Reaching a set lattice parameter a in SiC (R-3m) by adjusting the share of Si replaced by Ga

This section searches for the share of Si replaced by Ga at which SiC (R-3m) has a lattice parameter a of 3.1692 Å, within 0.0006 Å. The runs use GFN1-xTB in tblite. No values are stored for settings other than 0, 3.85, 7.14 and 12.5 %.

The search opens with a run at 3.85 %, which gives 3.1596 Å. Too low so far. A single point cannot tell which way the value moves, so another run is made at 0 %, giving 3.1558 Å. The last two runs, joined by a straight line, point to about 13.6 %. The nearest setting available is 12.5 %, and it gives 3.1688 Å. This is within the tolerance, so the search ends here.